We determine, with PBE in the unnamed plane-wave code, the biaxial strain in the (001) plane at which CdGeAs2 (Amm2) attains an in-plane stress of −1.207 GPa to within 0.100 GPa. The accessible settings are restricted to -2, -1, +1 and +2 %.

Starting at +1 % gives 0.547 GPa. With the value too high, the next step follows from physics: more stretching needs more tensile stress. Hence −2 %, giving −1.164 GPa. This is within tolerance, and the search ends.